To find which of 12 crystals of space group R-3m has a band gap within 0.200 eV of 1.162 eV, I calculated the candidates in turn with evGW0@r2SCAN, using VASP. The atomic positions and cells were taken from a prior r2SCAN relaxation. Here are the candidates with their mean atomic mass, which I had beforehand:

| candidate | mean atomic mass (u) |
|---|---|
| CaZrN2 | 40 |
| CdCN2 | 38 |
| InAgS2 | 72 |
| GaInN2 | 53 |
| ScGaN2 | 36 |
| Zr3HfO8 | 48 |
| ZrPbN2 | 82 |
| BaCN2 | 44 |
| ZnCN2 | 26 |
| YGaN2 | 47 |
| SrZrN2 | 52 |
| GaAlN2 | 31 |

Among crystals of space group R-3m, a higher mean atomic mass has mostly gone with a smaller band gap in earlier results. I let that steer which candidate to try. For ZnCN2, my first calculation, I got 4.137 eV. Too high. Next I took GaInN2, whose mean atomic mass is higher (53 u), and got 1.343 eV. So this one fits, and I did not need to look further.